### Tuning the effective hole mass of NaBr (rock salt) by varying the pressure

We look for the pressure that brings the effective hole mass of NaBr (rock salt) to 0.863 mₑ, with a tolerance of 0.008 mₑ, using PBE+D4 calculations in CP2K. Calculations are possible at 0, 2, 4 and 6 GPa, but not at any setting in between.

We start at 2 GPa, which gives 0.920 mₑ. The value is too high. A second run, at 6 GPa, is needed to see which direction helps, and it gives 0.830 mₑ. A straight line through the last two runs reaches the target at about 4.5 GPa. The nearest available setting is 4 GPa, which gives 0.868 mₑ. This result is close enough to the target, so no further runs are needed.